The question is at which biaxial strain in the (0001) plane the density of BN (wurtzite) reaches 3.553 g/cm³, within 0.008 g/cm³. Calculations with PBE in GPAW answer it. Calculations are available only at -2.25, -1.5, -0.75 and 0 %, so the answer must be chosen from these settings.

The search begins at -0.75 % with a value of 3.507 g/cm³. The value so far is too low. Since stretching a crystal usually lowers its density, the next run uses -2.25 %, which gives 3.609 g/cm³. A linear estimate from the last two results puts the target at about -1.43 %, so the run is made at -1.5 %, the closest setting available, and gives 3.557 g/cm³. The target of 3.553 g/cm³ is thereby reached within the tolerance, after three runs in total.